Problem: which of the 14 crystals that contain lead has a maximum zone-centre phonon frequency without LO shift of 285 cm⁻¹, to within 20 cm⁻¹? The maximum zone-centre phonon frequency without LO shift is calculated with SevenNet-0 in SevenNet, one candidate at a time. The candidates and their mean nearest-neighbour distances, as found in earlier calculations, are given in the table.

| candidate | structure | mean nearest-neighbour distance (Å) |
|---|---|---|
| TiSnPb2O6 | Fm-3m | 2.1632 |
| TiMnCo4Pb2 | P4/nmm | 2.6508 |
| CdPb2F6 | I4/mmm | 2.3244 |
| SnPb3Te3Se | P4/mmm | 3.1651 |
| Au2PdPbO4 | I-4m2 | 2.2215 |
| Sr2CrPbO6 | Fm-3m | 2.1445 |
| LaTaPb2O6 | Amm2 | 2.0864 |
| SrSn2PbO6 | I-42m | 2.1951 |
| Sr2PbO3 | Immm | 2.3230 |
| ZrHf2Pb3O9 | P4/mmm | 2.2520 |
| ZrRuPb2O6 | R3m | 2.1089 |
| HfNbPb2O6 | P4/mmm | 2.2292 |
| NiCu2PbS4 | I-4 | 2.2979 |
| KPbAs | P4_2/mmc | 2.9860 |

We are guided by earlier results for crystals that contain lead: where the mean nearest-neighbour distance is larger, the maximum zone-centre phonon frequency without LO shift is mostly lower. We begin with TiSnPb2O6, which gives 766 cm⁻¹. Too high. We therefore take KPbAs, whose mean nearest-neighbour distance is larger (2.9860 Å), and obtain 272 cm⁻¹. That is close enough to the target, so this crystal is the answer.